Among 10 crystals that contain oxygen, one with a mean nearest-neighbour distance of 2.068 Å within 0.010 Å is sought. Each candidate is calculated separately using PBEsol in GPAW.

For all candidates the mean atomic mass is known in advance. The values are:

```
candidate	structure	mean atomic mass (u)
Sr2VNiO6	P4/mmm	38
Ba2WPbO6	I4/m	76
ZrSiO4	C2	31
TiSi2Ge4SnO16	Pmm2	32
MgTiBi2O6	R-3	59
NbInSiGeO8	I-4m2	36
GeO2	P4_12_12	35
Cs2O	R-3m	94
LaAgO2	R-3m	70
BeO	rock salt	13
```

The choice was guided by earlier results for crystals that contain oxygen, in which a higher mean atomic mass mostly comes with a larger mean nearest-neighbour distance.

1. Starting with Sr2VNiO6, the calculated mean nearest-neighbour distance is 2.023 Å.
2. The result is too low, so a crystal with a higher mean atomic mass is chosen next: MgTiBi2O6, with 59 u. It gives 2.061 Å.

This is the crystal being searched for, and the search ends after two runs.